# Maximum zone-centre phonon frequency without LO shift of crystals of three elements: selection of a candidate

Which of 17 crystals of three elements has a maximum zone-centre phonon frequency without LO shift of 855 cm⁻¹, within 20 cm⁻¹? Candidates are calculated one at a time with PBE in VASP. For each candidate, the mean nearest-neighbour distance is already known from earlier calculations and is shown in the table.

```
candidate          mean nearest-neighbour distance (Å)
GaIn3N4 (P-43m)                                  2.068
ZnCd3N (Pm-3m)                                   2.510
Al2SbAs (R3m)                                    2.542
Sb2Te2Se (Cm)                                    2.959
SrSb2O6 (P-31m)                                  2.084
TaWSi2 (P4/mmm)                                  2.539
TiSi4C5 (R3m)                                    1.911
AlGa4P5 (I-4)                                    2.381
CuAg3O2 (R-3m)                                   1.967
Pt2SiGe (Pmc2_1)                                 2.449
YAuO2 (P6_3/mmc)                                 2.100
Sr3CdF8 (Pm-3m)                                  2.459
CsCu2I3 (Cmcm)                                   2.856
BaGeF6 (R-3m)                                    1.962
LuNi2Ge2 (I4/mmm)                                2.499
SrTiO3 (P4mm)                                    2.077
Tl3SbTe3 (R3m)                                   3.068
```

Earlier results for crystals of three elements show that those with a larger mean nearest-neighbour distance mostly have a lower maximum zone-centre phonon frequency without LO shift. This was used to guide the choice.

The search begins with LuNi2Ge2, which gives 261 cm⁻¹. Because the result is too low, TiSi4C5 is calculated next, as its mean nearest-neighbour distance of 1.911 Å is smaller. It gives 864 cm⁻¹. This is the crystal being searched for, and the search ends after two runs.